**Finding a crystal with a chosen density among crystals of space group I-4m2 that contain arsenic**

This part records a search among 10 crystals of space group I-4m2 that contain arsenic for a density of 4.38 g/cm³, within 0.10 g/cm³. Each candidate was calculated on its own with PBE in GPAW 26.7.0. I already had the mean atomic mass of each candidate. The list follows.

```
candidate	mean atomic mass (u)
AlIn2AsP2	65.6
BaAgRhAs2	99.6
Al3As2N	40.8
Al2GaSb2As	73.7
BaMnIrAs2	106.9
In3Sb2As	110.5
AlGa2As2P	57.9
GaInSbAs	95.3
Ga3SbAs2	80.1
Ga2InSb2As	95.5
```

The choice of candidates follows earlier results for crystals of space group I-4m2 that contain arsenic: there, those whose mean atomic mass is higher mostly have a density that is higher as well.

1. The search began with In3Sb2As, which gave a density of 5.41 g/cm³.
2. That is too high, so I moved to a crystal with a lower mean atomic mass: GaInSbAs, at 95.3 u. It gave 5.31 g/cm³.
3. Too high. I picked Ga3SbAs2 next, with a lower mean atomic mass of 80.1 u, and obtained 5.13 g/cm³.
4. To bring the value down, I turned to a crystal with a lower mean atomic mass. That was AlIn2AsP2, at 65.6 u, which gave 4.31 g/cm³.

That matches the target of 4.38 g/cm³ within the tolerance, which makes this crystal the one sought. The search took four runs.